**Searching crystals of space group I-42m for a chosen effective electron mass**

We have 12 crystals of space group I-42m and want one with an effective electron mass of 0.13 mₑ, within 0.02 mₑ. The effective electron mass is calculated for one candidate at a time, with r2SCAN using VASP.

For each candidate, the band gap is known from earlier calculations:

<table>
<tr><th>candidate</th><th>band gap (eV)</th></tr>
<tr><td>LiInCd2Se4</td><td>1.64</td></tr>
<tr><td>ZnCdHg2Te4</td><td>0.37</td></tr>
<tr><td>BaSrZr2O6</td><td>4.03</td></tr>
<tr><td>Hf2InAgO6</td><td>1.46</td></tr>
<tr><td>GaInCu2S4</td><td>0.61</td></tr>
<tr><td>MgZn2CdS4</td><td>2.62</td></tr>
<tr><td>Zr2InAgO6</td><td>1.56</td></tr>
<tr><td>Ti2InAgO6</td><td>1.48</td></tr>
<tr><td>Ca2InAgSe4</td><td>1.69</td></tr>
<tr><td>SrTiAl2O6</td><td>1.69</td></tr>
<tr><td>MgAg2SnSe4</td><td>0.44</td></tr>
<tr><td>KHf2BiO6</td><td>2.79</td></tr>
</table>

The choice is guided by earlier results for crystals of space group I-42m. In these, a larger band gap mostly comes with a larger effective electron mass. We begin with Ti2InAgO6. Its effective electron mass comes out as 0.39 mₑ. This is too high, so a crystal with a smaller band gap comes next: GaInCu2S4, with 0.61 eV. It gives 0.13 mₑ. This crystal therefore meets the target, and the search stops after two runs.